The task was to identify which of 10 crystals that contain arsenic has an effective electron mass of 0.21 mₑ within 0.01 mₑ. The effective electron mass was computed successively for individual candidates with r2SCAN in VASP. Earlier calculations provide the band gap for all candidates, as summarised below.

| candidate | structure | band gap (eV) |
|---|---|---|
| Ga2In3As5 | C2 | 0.35 |
| As2O3 | P-3m1 | 0.99 |
| AlAs | zinc blende | 1.80 |
| Al2Ga2InAs5 | R3m | 0.72 |
| AlGa3InSbAs4 | Cm | 0.55 |
| B3AsO6 | C2 | 5.14 |
| HgSbAsO6 | P312 | 1.14 |
| Li3LaAsP | P3m1 | 0.85 |
| As3N5 | Imm2 | 1.58 |
| AlGa2InAs4 | P-4m2 | 0.87 |

Earlier results establish a tendency within crystals that contain arsenic: those with a larger band gap mostly have a larger effective electron mass. The candidates were chosen with this in mind.

The search started with As3N5, whose effective electron mass comes out as 0.26 mₑ. Since the result is too high, HgSbAsO6, whose band gap is smaller at 1.14 eV, was calculated next, giving 0.21 mₑ. The result lies within the tolerance, and this crystal is therefore the one sought.